# A target volume per atom among crystals of the Cu3Au type

Among 11 crystals of the Cu3Au type, which one has a volume per atom of 11.18 Å³? The tolerance is 0.70 Å³. Candidates are calculated one after another with SCAN in GPAW.

The table below lists the mean atomic mass of each candidate, which is already known.

```
candidate	mean atomic mass (u)
LaSn3	124
YPb3	178
CaPb3	165
ScPd3	91
HfRh3	122
AlCo3	51
SrPb3	177
PdMo3	99
BaPb3	190
Al3Rh	46
LuGa3	96
```

Within crystals of the Cu3Au type, the mean atomic masses and volumes per atom from earlier results mostly rise together. A higher mean atomic mass thus points to a larger volume per atom. This guides which candidate is tried next.

The first candidate is SrPb3. Its volume per atom comes out as 30.72 Å³. The value is above the target. The next candidate needs a lower mean atomic mass. AlCo3 has 51 u and gives 11.51 Å³. This crystal meets the requirement. The search ends after two runs.